# Finding the biaxial strain in the (100) plane that gives SrHfTiPbO6 (I-4) the wanted volume per atom

We look for the biaxial strain in the (100) plane that brings the volume per atom of SrHfTiPbO6 (I-4) to 13.381 Å³, with a tolerance of 0.040 Å³. The calculations use PBE as implemented in CP2K. The calculations are limited to a fixed set of settings, namely -2, -1, 0, +1 and +2 %.

Our first run is at 0 % and gives 13.217 Å³. It is well established that stretching a crystal usually gives it more volume. With the current value too low, the sensible next choice is +1 %, and it yields 13.396 Å³.

Since this lies within the tolerance, no further runs are needed. By interpolation between the runs, 13.381 Å³ itself corresponds to about +0.92 %.